## Controlling the pressure of MgO (zinc blende) with the volume per atom

To find the volume per atom at which MgO (zinc blende) has a pressure of 8.7 GPa (within 0.6 GPa), I ran r2SCAN calculations in VASP. The set of possible settings is fixed: 11.171, 11.527, 11.888, 12.24 and 12.265 Å³.

The first run is at 12.265 Å³ and gives -4.3 GPa. So far the value is too low. The next setting follows from the fact that a smaller volume means a higher pressure, which points to 12.24 Å³. Its result is -4.1 GPa. Still short of the target, though moving the right way. A run further on at 11.527 Å³ gives 3.6 GPa. A linear estimate from the last two points puts the target near 11.055 Å³. The closest setting that can be run is 11.171 Å³, and it gives 8.4 GPa. That is within the tolerance, so the search stops here.